The aim of this search is to find the strain along [010] under uniaxial stress at which the density of MoAs (Pnma) reaches 8.890 g/cm³, within 0.004 g/cm³. The question is answered with PBEsol calculations in the unnamed code. Runs can be carried out only at -0.75, 0, +0.75 and +1.5 %, so the answer has to be found among these settings.

The search begins at 0 %, where the result is 8.947 g/cm³. Stretching a crystal usually lowers its density, as is known from physics. With the current value too high, this fixes the side on which the next setting lies, and +1.5 % was therefore run. Its result was 8.888 g/cm³. The value now agrees with the target of 8.890 g/cm³ within the tolerance, and the search is complete after two runs. An interpolation between the calculated points suggests that the value of 8.890 g/cm³ itself corresponds to about +1.449 %.